## Finding among crystals of space group P4mm a crystal with a target band gap

Out of 8 crystals of space group P4mm, the aim was to find one with a band gap of 1.976 eV, allowing 0.100 eV. Candidates were calculated one after another with r2SCAN+D3(BJ) in GPAW. Before any runs were made, the mean atomic mass of every candidate was available, and the table listed it.

```
candidate,mean atomic mass (u)
MgSnO3,38.20
MgTiS3,33.67
MgTiSe3,61.82
CaCuSn2O4,50.63
ZnCuSn2O4,53.79
MgHfO3,50.16
MgZrO3,32.71
MgTiO3,24.03
```

Earlier data on crystals of space group P4mm showed a higher mean atomic mass mostly paired with a smaller band gap. The next candidate was chosen with this in mind.

1. We began with CaCuSn2O4 and obtained 0.000 eV.
2. The value lay below the target, so the search moved to a lower mean atomic mass. For MgZrO3, with 32.71 u, the calculation gave 2.856 eV.
3. From the last two results, a linear estimate gave a mean atomic mass of about 38.23 u. Of those not yet calculated, MgSnO3 was nearest at 38.20 u. It gave 1.984 eV.

The result was within the tolerance of the target, which identified this crystal as the one sought.